Adjusting strain along [0001] under uniaxial stress to reach a target band gap in K2PdC2 (P-3m1)

For K2PdC2 (P-3m1), the strain along [0001] under uniaxial stress is varied until the band gap comes to 2.42 eV within 0.01 eV, with each run calculated by HSE06 in VASP 6.6.1. Relaxation of the structures had been done with PBE before this step. For now, the runs are limited to the settings -1.2, 0, +1.2 and +2.4 %.

The first run, at -1.2 %, gives 2.15 eV.

Too low at the extreme setting means the remaining settings are all on one side. The next run uses +1.2 % and returns 2.33 eV.

A straight line through the last two runs reaches the target at about +2.4 %. The nearest available setting is +2.4 %, which gives 2.42 eV.

The search is complete after three runs, since the value meets the tolerance.